Finding the pressure that gives CeO (R3m) the wanted mean nearest-neighbour distance

We want the pressure that brings the mean nearest-neighbour distance of CeO (R3m) to 2.28 Å, allowing 0.01 Å either way. Calculations with PBEsol in VASP 6.6.1 settle this. Calculations are only available at the following settings: 0, 3, 6 and 9 GPa.

We start at 0 GPa, which gives 2.30 Å. So far the result is too high. We know that pressure usually brings the atoms closer together, and that points the search toward 6 GPa. The run with 6 GPa gave 2.26 Å.

Following a straight line through the last two runs, the target falls at about 3.0 GPa. So the next run is at 3 GPa, the nearest available setting, giving 2.28 Å. That is within the tolerance, so the search stops here.

All of the runs mentioned above are gathered in the following table, in the order they were made.

```
pressure (GPa),mean nearest-neighbour distance (Å)
0,2.30
6,2.26
3,2.28
```